# Finding a crystal with a set maximum zone-centre phonon frequency without LO shift among crystals of four elements

The goal is a maximum zone-centre phonon frequency without LO shift of 402.00 cm⁻¹, to within 20.00 cm⁻¹, among 12 crystals of four elements. Candidates are calculated one after another with PBEsol in VASP. The mean atomic mass of each candidate is already known:

| candidate | mean atomic mass (u) |
|---|---|
| KLaHf2O6 (P4/mmm) | 63 |
| LuMgCuAs2 (P3m1) | 83 |
| BaZr2SnO6 (Amm2) | 53 |
| Ba3HfSn2O9 (P-3m1) | 65 |
| Lu2MgHfO6 (R3) | 65 |
| Al3Ga2As3P2 (Imm2) | 51 |
| Al4SbAs2P (I-4) | 51 |
| GaB2PN2 (I-4m2) | 25 |
| CsKMgTe2 (P-4m2) | 90 |
| Mg4ZrSnO8 (F-43m) | 31 |
| Al4GaSb4P (R3m) | 70 |
| AlInSbAs (R3m) | 85 |

The mean atomic mass serves as a guide here, since earlier results for crystals of four elements show that a higher mean atomic mass mostly comes with a lower maximum zone-centre phonon frequency without LO shift.

The first candidate is Al3Ga2As3P2, with a maximum zone-centre phonon frequency without LO shift of 427.65 cm⁻¹. The value exceeds the target, so the next candidate has a higher mean atomic mass. BaZr2SnO6, at 53 u, gives 716.72 cm⁻¹. The result for BaZr2SnO6 moved away from the target, against the rule of thumb, so the mean atomic mass is not all that matters. Since that is too high, LuMgCuAs2, with a higher mean atomic mass of 83 u, is next. Result: 319.43 cm⁻¹. The linear estimate is a mean atomic mass of about 77 u. Of the remaining candidates, Al4GaSb4P comes closest with 70 u, and it gives 413.59 cm⁻¹. This is the crystal that was looked for. Total: four runs.